At which pressure does the lattice parameter c of CoNiRuSi6 (Imm2) reach 11.27 Å, within 0.02 Å? PBE calculations in CP2K answer this. Only 0, 4, 8 and 16 GPa are available as settings for the runs.

We begin with 0 GPa. The result is 11.60 Å. We know that pressure usually shortens the lattice parameters. With the current value too high, this points to 4 GPa, which yields 11.50 Å.

A straight line through the last two runs reaches the target at about 13.2 GPa. The nearest available setting, 16 GPa, gives 11.26 Å. With this run the target 11.27 Å is met within the tolerance. The search is complete after three runs.

The following table collects the runs in the sequence in which they are carried out.

| pressure (GPa) | c (Å) |
|---|---|
| 0 | 11.60 |
| 4 | 11.50 |
| 16 | 11.26 |